Target: a mean nearest-neighbour distance of 2.06 Å, within 0.03 Å. Candidates: 11 crystals that contain rhodium. Method: PBEsol in the unnamed plane-wave code, one candidate at a time. Candidates and their known mean atomic mass:

| candidate | mean atomic mass (u) |
|---|---|
| Ag3Rh (P-6m2) | 106.63 |
| In2Rh (P4/mmm) | 110.85 |
| TiCo3Rh3Mo (P4mm) | 78.67 |
| NbCuRhRu (P4mm) | 90.11 |
| CoCu2Ag2Rh3 (P1) | 88.81 |
| MgNi2RhC (P4/mmm) | 51.32 |
| Co2Rh (P-3m1) | 73.59 |
| PdRhO2 (R-3m) | 60.33 |
| InFe3Rh4 (Pmmm) | 86.75 |
| Al2RhRu (Heusler) | 64.49 |
| Cu7Rh (Fm-3m) | 68.47 |

The search relies on a rule for crystals that contain rhodium. From earlier results, those with a higher mean atomic mass mostly show a larger mean nearest-neighbour distance. Candidate 1 is Al2RhRu, with a result of 2.57 Å. Too high. We pick a candidate with a lower mean atomic mass, MgNi2RhC (51.32 u). The result is 2.07 Å. This is the one that was looked for. The search stops after two runs.